The question addressed is which pressure gives AlInO3 (P6_3/mmc) a lattice parameter a of 3.2613 Å to within 0.0010 Å. The answer comes from a series of PBE+D3 calculations in SIESTA. Runs are possible only at the following settings: 0, 1.5, 3 and 4.5 GPa.

Starting at 0 GPa, the workflow obtains 3.2896 Å. It is known that pressure usually shortens the lattice parameters. With the value so far too high, the workflow continues on the side this indicates and calculates 1.5 GPa, which yields 3.2801 Å.

The linear estimate from the last two runs is about 4.5 GPa. Taking the nearest available setting, 4.5 GPa, the calculation gives 3.2617 Å. The value is close enough to the target, and the workflow ends the search at this point.